Which of 10 crystals of space group P4/mmm that contain tungsten gives a density of 8.22 g/cm³? We accept results within 0.30 g/cm³. Calculations use MACE-MPA-0 in MACE, one candidate at a time. For all candidates, the mean atomic mass is known in advance:

| candidate | mean atomic mass (u) |
|---|---|
| VWN2 | 65.70 |
| WGeO4 | 53.41 |
| TaVW2 | 149.89 |
| TaWSi2Ge2 | 94.37 |
| Ta4Co2WMo | 140.18 |
| ZrWN2 | 75.77 |
| Nb3W | 115.64 |
| Ti3W | 81.86 |
| WMoSi2Ge2 | 80.20 |
| CoW | 121.39 |

For crystals of space group P4/mmm that contain tungsten, earlier results link mean atomic mass and density. A higher mean atomic mass usually means a higher density. The choice follows that link.

We start with Nb3W. The result is 10.84 g/cm³. This is too high. So we pick a crystal with a lower mean atomic mass: Ti3W, at 81.86 u. It gives 8.14 g/cm³. We have our crystal. Ti3W yields 8.14 g/cm³, within range of 8.22 g/cm³, after two runs.